The target is a density of 12.579 g/cm³ for YOs2ReSi2 (Cmmm), with a tolerance of 0.020 g/cm³. The pressure is varied, and each setting is calculated with PET-OMAD-S in UPET 0.3.1. Only the values 0, 1.5, 3, 4.5 and 6 GPa can be sampled in the calculations.

The search begins at 0 GPa, which gives 12.271 g/cm³.

The last value was too low. It is known that pressure raises the density. This points to 1.5 GPa as the next setting. The run gave 12.352 g/cm³.

A straight line through the last two runs reaches the target at about 5.7 GPa. The nearest available setting is 6 GPa, which gives 12.585 g/cm³.

The result is within the tolerance, so the search stops. In total we made three runs.